Finding the pressure that gives PbS (rock salt) a target density

We ask at which pressure the density of PbS (rock salt) reaches 7.58 g/cm³, within 0.02 g/cm³. We answer this with r2SCAN calculations in VASP. Calculations are available only at 0, 1, 2 and 3 GPa.

We begin with 0 GPa, which gives 7.45 g/cm³. The result to date is too low. The next step follows from the fact that pressure raises the density. Setting 1 GPa gives 7.57 g/cm³. With this result inside the tolerance, the search stops.